Finding the strain along [110] under uniaxial stress that gives Ca2ZnN2 (I4/mmm) the wanted volume per atom

The question is at which strain along [110] under uniaxial stress the volume per atom of Ca2ZnN2 (I4/mmm) reaches 15.731 Å³, within 0.020 Å³. I answered it with optB88-vdW calculations in VASP 6.6.1. The runs are limited to -2.4, -1.2, 0, +1.2 and +2.4 %.

The first run, at 0 %, gives 15.963 Å³. Right now the value is too high. Since stretching a crystal usually gives it more volume, I moved to -2.4 %. The value there is 15.720 Å³.

That is within the tolerance, so the search stops here. An interpolation between the runs places exactly 15.731 Å³ near -2.29 %.